Among 14 crystals of four elements, I searched for one whose mean nearest-neighbour distance equals 3.24 Å to within 0.04 Å, using PBE calculations in GPAW 26.7.0, one candidate at a time.

I used the already known mean atomic masses of the candidates, collected in the following table.

| candidate | mean atomic mass (u) |
|---|---|
| ZnTl2I2Cl2 (P2_1) | 114.1 |
| ZnGeSeC (R3m) | 57.2 |
| CsSnPbI5 (Fmmm) | 136.7 |
| Ge8Te3Se2S3 (C2/m) | 76.1 |
| Na2TaNbO6 (R3) | 41.6 |
| Ta7WCN5 (Amm2) | 109.5 |
| YAl2InO6 (R32) | 35.4 |
| K2Pb2CS (P3m1) | 89.4 |
| CsKSnCl6 (F-43m) | 55.9 |
| CdPdPtSb (P3m1) | 133.9 |
| MgCdSeS (Pmm2) | 61.9 |
| ZnCdHg2S4 (P-42m) | 88.4 |
| TiFeCoNi (P4mm) | 55.3 |
| Sn6Te3Se2S (C2) | 107.1 |

Earlier results for crystals of four elements show that those with a higher mean atomic mass mostly have a larger mean nearest-neighbour distance. I used this to guide the choice of the next candidate.

The first candidate is ZnTl2I2Cl2, whose mean nearest-neighbour distance comes out as 2.66 Å. The value is below the target. Moving to a higher mean atomic mass, I calculated CsSnPbI5, whose mean atomic mass is 136.7 u, and found 3.22 Å. For CsSnPbI5, I obtain 3.22 Å, which satisfies the target after two runs.